Which of these 12 crystals of three elements comes to a Fermi velocity of 3.42 ×10⁵ m/s within 0.30 ×10⁵ m/s? Candidates are taken one at a time, with LDA calculations in ABINIT.

Earlier calculations give the following values of mean nearest-neighbour distance for the candidates.

```
candidate,mean nearest-neighbour distance (Å)
MgAgSb (half-Heusler),2.7735
ZrAlPd2 (Heusler),2.7417
ZrWC2 (P-6m2),2.1941
VCdFe2 (Heusler),2.5201
LiIn2Pt (Heusler),2.7902
YCu2Pb (Heusler),2.8479
LiAl2Pt (Heusler),2.5897
CdAgSb (half-Heusler),2.8060
HfTaN2 (P-3m1),2.2134
LiGa2Pt (Heusler),2.6087
TiWN2 (P-6m2),2.1246
ZrGaNi2 (Heusler),2.5865
```

Previous results suggest that, for crystals of three elements, the Fermi velocity is mostly higher where the mean nearest-neighbour distance is larger. Candidates are picked with this in mind. First up is MgAgSb, which gives 7.30 ×10⁵ m/s. As the result is above the target, the next candidate should have a smaller mean nearest-neighbour distance. VCdFe2, at 2.5201 Å, comes out at 1.82 ×10⁵ m/s. The last two results, joined by a straight line, point to a mean nearest-neighbour distance of about 2.5941 Å. Running LiAl2Pt (2.5897 Å), the nearest remaining, gives 10.04 ×10⁵ m/s. On a straight line through the last two results, the target would lie at a mean nearest-neighbour distance of roughly 2.5336 Å. Among the remaining candidates ZrGaNi2 comes closest, with 2.5865 Å. It gives 3.26 ×10⁵ m/s. That is the one. Four runs in all.